## Finding the share of P replaced by As that gives InP (zinc blende) a wanted volume per atom

Here we search for the share of P replaced by As that gives InP (zinc blende) a volume per atom of 28.2 Å³, within 0.1 Å³, using GFN1-xTB in tblite. The choice is limited to 0, 25, 50, 75 and 100 %, the only settings at which runs can be made.

Start with 75 %: the result is 27.7 Å³. That is too low, and one run does not show which way to go, so we try 50 %. It gives 27.3 Å³. That step went the wrong way, so we try 100 %, on the other side. It gives 28.2 Å³. The result is within the tolerance, so no more runs are needed. The search took three runs.